Picking one of the crystals that contain titanium by its density of states near the Fermi level

The goal is a density of states near the Fermi level of 1.04 states/eV per atom, within 0.02 states/eV per atom, among 8 crystals that contain titanium. The candidates are calculated one by one with WC in FLEUR. The geometries were taken from an earlier relaxation with r2SCAN.

Each candidate's mean atomic mass is known in advance, as shown in the following table.

| candidate | mean atomic mass (u) |
|---|---|
| TiTaCu2 (P-6m2) | 89 |
| TiTaNbN3 (Imm2) | 61 |
| Ti2N (P-31m) | 37 |
| TiWSi4 (Amm2) | 57 |
| Hf2TiNiSi4 (Pm) | 72 |
| Ti2PdPtSi4 (Pm) | 64 |
| HfTi5Ge4 (P4/m) | 71 |
| TiTaC (P3m1) | 80 |

To pick candidates, we rely on what earlier results for crystals that contain titanium show: those with a higher mean atomic mass mostly also have a higher density of states near the Fermi level.

For HfTi5Ge4, the first candidate, the calculation yields 0.85 states/eV per atom. Below target. The next choice is TiTaC, with a higher mean atomic mass of 80 u. Its result is 0.98 states/eV per atom. The linear estimate from the last two results is a mean atomic mass of about 84 u, so we take TiTaCu2, whose mean atomic mass of 89 u is nearest among those left. It gives 1.03 states/eV per atom. Since the result agrees with the target value, 1.04 states/eV per atom, within the tolerance, this is the crystal we wanted.